The aim is to identify which of 14 crystals of space group Cm has a volume per atom of 9.06 Å³ within 0.50 Å³. Candidates are calculated one after another with PBEsol in VASP 6.6.1.

Known values of the mean atomic mass for the candidates are collected in the table below.

| candidate | mean atomic mass (u) |
|---|---|
| Zr2N2O | 45.29 |
| GaAlP2 | 39.66 |
| AlIn2BSbAs3 | 76.74 |
| KNaAg4S3 | 65.53 |
| Zr2SiGe3 | 71.40 |
| AlIn3Sb4 | 107.31 |
| CaVAsO6 | 29.10 |
| NaLi7O4 | 11.30 |
| ZrTi3S8 | 40.94 |
| LaLu3Y2O9 | 65.71 |
| Sc3AlGaBN6 | 27.20 |
| SiGe | 50.36 |
| AlGa3In2N6 | 45.82 |
| Al6AsN5 | 25.57 |

Earlier results for crystals of space group Cm show that those with a higher mean atomic mass mostly have a larger volume per atom. This is used to guide the choice of candidates. As the first candidate, SiGe is calculated, and its volume per atom comes out as 21.29 Å³. This result is above the target, so a crystal with a lower mean atomic mass is taken next: NaLi7O4, whose mean atomic mass is 11.30 u. It gives 8.95 Å³. The target is thereby met within the tolerance, and this crystal is taken as the one looked for.